For HfSiC2 (P3m1), the share of C replaced by P was sought at which the lattice parameter c equalled 5.3796 Å to within 0.0070 Å. The lattice parameter c was calculated with SevenNet-0 using SevenNet. Runs were possible only at the following settings: 0, 5.56, 8.33 and 16.67 %.

At 5.56 %, the initial calculation yielded 5.3367 Å.

This was lower than the target. A single result did not show in which direction to move, so the calculation was repeated at 0 %, which gave 5.3023 Å.

The change had been in the wrong direction, so a run at 8.33 %, on the other side, followed and gave 5.3841 Å.

The value was within the tolerance, so the search concluded after three runs.